Target for this series: a minimum direct gap of 1.789 eV for AlP (zinc blende), within 0.040 eV, by adjusting the thickness of a film with (110) faces. Calculations are done with PBE in Quantum ESPRESSO 7.5. Calculations could be carried out only at the following settings: 3.9, 7.8, 11.7 and 15.6 Å.

The first run, at 15.6 Å, gave 1.681 eV. Because the first run was made at the extreme setting and its result was too low, the search can proceed in one direction only. The run at 11.7 Å followed and gave 1.718 eV. The result moved towards the target without reaching it. A run further on, at 7.8 Å, gave 1.813 eV. The result agrees with the target of 1.789 eV within the tolerance, so no further runs are needed. The search took three runs.